Runs with PBEsol in VASP are used to find the pressure at which CsInO2 (P6_3/mmc) reaches a volume per atom of 15.53 Å³. A deviation of up to 0.10 Å³ is accepted. Calculations can be done for 0, 4, 8 and 16 GPa and for no other setting.

We start at 4 GPa. The result is 16.07 Å³. The current value is too high. The next setting follows from physics, because pressure lowers the volume per atom. We choose 8 GPa. It yields 15.55 Å³. This falls within the tolerance of the target value, 15.53 Å³. The search ends after two runs.